Looking for the pressure that gives LaZn2 (P6/mmm) a mean nearest-neighbour distance of 2.804 Å (within 0.002 Å). Using PBEsol in VASP. Settings are limited to 0, 1, 2, 3 and 4 GPa. Other values cannot be run.

Started at 2 GPa. Result: 2.815 Å. Value too high at this point. Pressure usually brings the atoms closer together, so we try 3 GPa next. The run gives 2.805 Å. The result is within the tolerance. The search is finished after two runs.